**Finding the share of N replaced by P that gives ZrN (rock salt) a chosen lattice parameter a**

The aim is to find the share of N replaced by P at which ZrN (rock salt) has a lattice parameter a of 4.617 Å, to within 0.010 Å. Each trial setting is calculated with PBE using VASP. Runs are available at 0, 6.25, 12.5 and 25 % and at no other settings.

We begin at 12.5 % and obtain 4.698 Å. That is above the target. To learn which way to go we need a second point, and at 25 % the result is 4.802 Å. A straight line through the last two runs reaches the target at about 2.8 %. The nearest available setting is 0 %, which gives 4.596 Å. The target is bracketed by the runs at 0 % and 12.5 %. A run at 6.25 %, in between, gives 4.646 Å. No setting reaches the target of 4.617 Å. It lies between the results for the neighbouring settings 0 % and 6.25 %, but neither is within the tolerance. The closest is 0 %, with 4.596 Å. A straight line between the two results would reach the target at about 2.6 %.